### Tuning the minimum direct gap of AlP (zinc blende) by shear strain between [110] and [001]

I ask at which shear strain between [110] and [001] the minimum direct gap of AlP (zinc blende) reaches 2.821 eV, within 0.010 eV, and answer it with LDA calculations in Quantum ESPRESSO. The structures used here had been relaxed beforehand with r2SCAN, not with the method of the calculations themselves. For this question I am restricted to runs at 0, +1.5, +3 and +4.5 %.

The run at +1.5 % comes first and gives 2.911 eV.

This lies too high, but from one point I cannot tell which way the setting should move. A second run at +3 % gives 2.815 eV.

With this value inside the tolerance, the search is complete after two runs.